Finding the strain along [11-20] under uniaxial stress that gives Zn (hcp) the wanted Fermi velocity

So, for Zn (hcp), we're looking for the strain along [11-20] under uniaxial stress where the Fermi velocity comes out at 13.32 ×10⁵ m/s, within 0.06 ×10⁵ m/s. Each run is a PBEsol calculation in the unnamed code. Before guessing, remember that the setting can only be 0, +1.2, +2.4 and +3.6 %, because those are the runs we are able to do.

First we try +3.6 %, which gives 12.51 ×10⁵ m/s. Look at where we started: an end of the range, and the value was already too low. Only one direction is left, so we go to +2.4 %, which gives 12.95 ×10⁵ m/s.

Drawing a straight line through these two points, the target falls at roughly +1.4 %. We go to +1.2 %, the closest setting we can use, and get 13.33 ×10⁵ m/s. Close enough to 13.32 ×10⁵ m/s, and the search ends after three runs.